Aim: among 15 crystals of two elements, find one with a density of 3.28 g/cm³, within 0.40 g/cm³. Candidates are calculated one by one with r2SCAN in VASP. Known in advance for every candidate is its mean atomic mass, given here.

| candidate | mean atomic mass (u) |
|---|---|
| Sb2S3 (Pnma) | 67.94 |
| CuSb (Immm) | 92.65 |
| SiGe3 (Cu3Au type) | 61.49 |
| LaC (WC type) | 75.46 |
| TiAl (P4/mmm) | 37.42 |
| KPt (WC type) | 117.09 |
| CuSb (zinc blende) | 92.65 |
| Ta2N (rutile) | 125.30 |
| AlN (P1) | 20.49 |
| ZnS (P6_3mc) | 48.72 |
| Nb3Sn (Pm-3n) | 99.36 |
| Cs3Hg (Cu3Au type) | 149.83 |
| Si2Sb (antifluorite) | 59.31 |
| RhBi (NiAs type) | 155.94 |
| AgAs (rock salt) | 91.40 |

Earlier results for crystals of two elements show that those with a higher mean atomic mass mostly have a higher density. This guides the choice here, though the rule is drawn from crystals of two elements only.

First candidate: SiGe3. It gives 5.50 g/cm³. Above the target, so the search moves to a lower mean atomic mass. TiAl, with 37.42 u, gives 3.86 g/cm³. Joining the last two points with a straight line gives a mean atomic mass near 28.91 u. AlN, with 20.49 u, is nearest among the rest and gives 3.27 g/cm³. This is the crystal in question, and the search ends.